At which pressure does the volume per atom of Si5SnC6 (C2) come to 11.02 Å³, within 0.05 Å³? Calculations with GFN1-xTB in tblite 0.8.0 answer the question. A run is possible at 0, 5, 10, 15 and 20 GPa, and at no setting in between or beyond.

At 5 GPa, the first calculation yields 11.26 Å³.
The value so far is too high. Since pressure lowers the volume per atom, the search moves to 10 GPa, which gives 11.02 Å³.
That matches the target of 11.02 Å³ within the tolerance, and the search ends after two runs.